This entry records a search for the strain along [001] under uniaxial stress that brings the transverse strain of SiO2 (I-42d) to 0.3 %, with a tolerance of 0.1 %. Each run uses PBEsol in Quantum ESPRESSO. Runs can be carried out at -2, -1, +1 and +2 %, and nowhere in between.

At -2 %, the first calculation gives 0.6 %.
At this stage the result is too high. It is known that a crystal that is stretched in one direction usually shrinks across it, so the search moved to -1 %, which gave 0.3 %.
The result is within the tolerance, and no further runs are needed.